The question here is which of 14 crystals that contain strontium has an elastic constant C11 of 169.81 GPa, within 10.00 GPa. The elastic constant C11 is calculated with PBEsol in VASP 6.6.1, one candidate at a time. Earlier calculations provide the mean nearest-neighbour distance of each candidate, and we list these values here.

```
candidate          structure  mean nearest-neighbour distance (Å)
Cs5Sr2Sb3             I4/mmm                                3.678
SrRh2P2               I4/mmm                                2.514
BaSr2Hf3O9            P4/mmm                                2.220
SrCuH3      cubic perovskite                                2.007
K2SrNb2O7             I4/mmm                                2.139
SrZnNF                P4/nmm                                2.273
BaSrAsCl              P4/mmm                                3.164
SrLiGaP2               I-4m2                                2.602
Sr3V2O8                 R-3m                                1.883
Sr2PCl                  R-3m                                3.020
SrCu2Ge2              I4/mmm                                2.609
SrHf2PbO6             P4/mmm                                2.216
SrCa2AsN              P4/mmm                                2.594
NaSrSb                 P-62m                                3.230
```

The choice is guided by a trend seen in earlier results for crystals that contain strontium: a larger mean nearest-neighbour distance mostly comes with a lower elastic constant C11.

1. For NaSrSb, the first candidate, the result is 56.07 GPa.
2. That falls short, so a crystal with a smaller mean nearest-neighbour distance is next. For SrCu2Ge2, with a mean nearest-neighbour distance of 2.609 Å, we find 163.63 GPa.

This is the crystal we wanted, and the search ended after two runs.